Using VASP with PBEsol+U, a series of runs is made to locate the pressure at which the volume per atom of TiO2 (Pnma) matches 11.356 Å³ to within 0.100 Å³. Runs may be carried out at 0, 5, 10 and 20 GPa, and at no other settings.

The search begins at 10 GPa, where the value is 10.452 Å³. The value so far is too low. Since pressure lowers the volume per atom, the next setting lies on the side this indicates, and 0 GPa gives 11.689 Å³.

On a linear estimate from the two most recent runs, the target lies near 2.7 GPa. A run at 5 GPa, the nearest available setting, gives 10.966 Å³. None of the available settings gives a result within tolerance. The nearest is 0 GPa, at 11.689 Å³. The target, 11.356 Å³, lies between the results for the neighbouring settings 0 GPa and 5 GPa, and a straight line between these reaches it at about 2.3 GPa.